### Finding the biaxial strain in the (001) plane that gives Si (diamond) the wanted mean nearest-neighbour distance

Here the target is a mean nearest-neighbour distance of 2.336 Å for Si (diamond), within 0.001 Å, and the quantity we vary is the biaxial strain in the (001) plane. Calculations are done with r2SCAN+rVV10 in VASP. Keep in mind that calculations are available only at -2.4, -1.6, -0.8 and 0 %, so the answer has to be one of these settings.

At 0 %, the first calculation yields 2.352 Å. So far the result is too high. Recall that stretching a crystal usually moves its atoms apart. Following that, we try -1.6 % next and obtain 2.336 Å. This meets the target of 2.336 Å within the tolerance, so no further runs are needed.